## Adjusting biaxial strain in the (001) plane in SiSn (C2/c) until the in-plane stress matches the target

Goal: an in-plane stress of −0.5 GPa for SiSn (C2/c), within 0.1 GPa, by tuning the biaxial strain in the (001) plane. Calculations: r2SCAN in VASP. I can only run the calculations at -1, -0.5, +0.5 and +1 %.

The first run, at +0.5 %, gives 0.6 GPa. Result is too high. From physics, more stretching needs more tensile stress. Next I ran −0.5 %, and it gave −0.6 GPa. Good enough: the result is within tolerance, and I made two runs in total. Exactly −0.5 GPa would come at about −0.417 %, interpolating between runs.